**Screening crystals of space group Pm that contain arsenic by band gap**

Which of 10 crystals of space group Pm that contain arsenic has a band gap of 0.449 eV, within 0.060 eV? We calculate the band gap for one candidate at a time, using LDA in GPAW 26.7.0. The atomic positions and cell shapes had already been relaxed with r2SCAN. The present calculations start from those structures. The mean atomic mass of every candidate is known beforehand and is shown below.

| candidate | mean atomic mass (u) |
|---|---|
| Al3GaAs2P2 | 45.3 |
| TaNb2AsO10 | 43.0 |
| AlIn3AsN3 | 61.0 |
| ScAlGaInAs4 | 69.5 |
| Ga7BAs8 | 68.6 |
| In4SbAsP2 | 89.7 |
| Ga2InAs3 | 79.8 |
| Al3InAs2P2 | 50.9 |
| Si5SnAs8 | 61.3 |
| GaInAsN | 68.4 |

We can make use of earlier results for crystals of space group Pm that contain arsenic. In those, the mean atomic mass and the band gap mostly move in opposite directions, so a higher mean atomic mass points to a smaller band gap.

Our first calculation is for Ga2InAs3. The band gap is 0.000 eV.

The result falls short of the target. So we look for a lower mean atomic mass and take ScAlGaInAs4, with 69.5 u. Its result is 0.460 eV.

This is within the tolerance of the target, so this crystal is the one we were looking for.